To identify which of 9 crystals of four elements has a mean nearest-neighbour distance of 2.187 Å, within 0.020 Å, candidates are calculated singly with LDA in VASP.

The candidates and their known mean atomic mass are as follows.

| candidate | structure | mean atomic mass (u) |
|---|---|---|
| Sc2Al2InN5 | C2/m | 32.9 |
| AlNiWMo | F-43m | 91.4 |
| SrAl2SnO6 | R32 | 35.6 |
| Sr2HfSnO6 | Fm-3m | 56.8 |
| GaAuSeS | P3m1 | 94.4 |
| Zn2GeSe2S2 | Fmm2 | 60.8 |
| Ca2TiBiO6 | Fm-3m | 43.3 |
| Ba2TiSbS6 | P-3m1 | 63.7 |
| BaCaTi2O6 | Fm-3m | 36.9 |

In earlier results for crystals of four elements, the mean nearest-neighbour distance is mostly larger when the mean atomic mass is higher. This relation is used to select the next candidate.

For BaCaTi2O6, the first candidate, the mean nearest-neighbour distance comes out as 2.105 Å.

Too low. Moving to a higher mean atomic mass, the next candidate is Ca2TiBiO6 (43.3 u), with a result of 2.122 Å.

Drawing a straight line through the two latest results gives a mean atomic mass of roughly 67.8 u. Among the candidates left, Ba2TiSbS6 (63.7 u) is closest and gives 2.629 Å.

With the result too high, the search turns to a lower mean atomic mass. Sr2HfSnO6, with 56.8 u, gives 2.192 Å.

This lies inside the tolerance, which identifies this crystal as the one sought.